Which of 11 crystals of four elements has a band gap of 1.640 eV, within 0.070 eV? The band gap is calculated with PBEsol in CP2K, one candidate at a time. Earlier calculations give the formation energy of each candidate:

```
candidate           formation energy (eV/atom)
ZnCdSi2S6 (R3)                           -0.62
ScBi3S2O4 (Amm2)                         -1.36
Ga2In2SbAs3 (Cm)                         -0.17
Ca2ZrSnO6 (Fm-3m)                        -2.64
Ni3PdSi3Ge (Pm)                          -0.49
ZrHf2SiO8 (Pmm2)                         -3.13
ZrPbSbN (P3m1)                           -0.59
Sc2Hf3PC4 (R3m)                          -0.96
Ti3Pt3SiGe2 (C222)                       -0.93
Rb2TaNbO6 (Fm-3m)                        -2.62
BaZn4Pb7S12 (Pm)                         -0.77
```

Earlier results for crystals of four elements show that those with a higher formation energy mostly have lower values of band gap. This guides the choice. The first candidate is Ti3Pt3SiGe2, with a band gap of 0.914 eV. The value is too low, so ScBi3S2O4 is tried next for its lower formation energy of -1.36 eV/atom. It gives 1.489 eV. Too low. Moving to a lower formation energy, the next candidate is Rb2TaNbO6 (-2.62 eV/atom), which yields 1.622 eV. Being close enough to 1.640 eV, this crystal ends the search.